Search over 13 crystals that contain sulfur for an elastic constant C13 of 47 GPa, within 2 GPa. One r2SCAN calculation per candidate, run in GPAW.

Earlier calculations give the mean nearest-neighbour distance of each candidate:

```
candidate	mean nearest-neighbour distance (Å)
K2BaS2 (P-3m1)	3.11
NbS (NiAs type)	2.57
BaAg2S2 (P-3m1)	2.77
Hg3Se2S (I-4m2)	2.64
ZnHgSeS (P3m1)	2.46
ZnCdHgS3 (P3m1)	2.44
AlCd2AgS4 (I-42m)	2.37
Cs4SeS (R-3m)	3.56
LaTlS2 (R-3m)	3.00
KLiS (P6_3/mmc)	2.72
Cd3TeS2 (P3m1)	2.59
SnS2 (I-42d)	2.41
Li2ZnSiS4 (I-4)	2.24
```

Among crystals that contain sulfur, a larger mean nearest-neighbour distance has mostly gone with a lower elastic constant C13 in earlier results. The search uses this to pick candidates.

1. First candidate: BaAg2S2, elastic constant C13 39 GPa.
2. To bring the value up, KLiS is chosen for its smaller mean nearest-neighbour distance (2.72 Å). Result: 15 GPa.
3. KLiS went the wrong way despite its mean nearest-neighbour distance, so the mean nearest-neighbour distance alone does not decide. Continuing. To bring the value up, AlCd2AgS4 is chosen for its smaller mean nearest-neighbour distance (2.37 Å). Result: 58 GPa.
4. A straight line through the last two results puts the target at a mean nearest-neighbour distance of about 2.46 Å. Nearest remaining: ZnHgSeS (2.46 Å), which gives 42 GPa.
5. From the last two results on a straight line, the target lies at about 2.43 Å in mean nearest-neighbour distance. The run on ZnCdHgS3 (2.44 Å) gives 46 GPa.

This crystal matches the target within the tolerance, which ends the search after five runs.